Controlling the longitudinal speed of sound of K2NaAlAs2 (Ibam) with the share of As replaced by P

The task is to find the share of As replaced by P that gives K2NaAlAs2 (Ibam) a longitudinal speed of sound of 4.214 km/s within 0.050 km/s. Each run is a PBE calculation in the unnamed code. The set of possible settings is fixed: 0, 25, 50, 75 and 100 %.

At 75 %, the first calculation gives 4.480 km/s. The value is above the target. With a single point the direction is unknown, so I tried 25 % next, which gives 4.027 km/s. Drawing a straight line through the last two results gives roughly 46 %. The next run is at 50 %, the nearest available setting, and gives 4.227 km/s. The value is acceptably close to 4.214 km/s, so no further runs are needed.